The bulk modulus of ZrC (rock salt) is to be brought to 245.8 GPa, within 0.9 GPa, by choice of the share of Zr replaced by Hf. Runs at several settings are calculated with PBEsol in VASP 6.6.1. The runs are restricted to 0, 25, 50, 75 and 100 %.

At 75 %, a value of 250.8 GPa is found in the first run.

The result is too high, and the direction cannot be told from a single run. At 100 %, 255.6 GPa is then found.

About 49 % is obtained as a linear estimate from the last two runs. 50 % is the nearest setting available, and 245.8 GPa is found there.

Since the tolerance is satisfied, the search stops at this point, after three runs.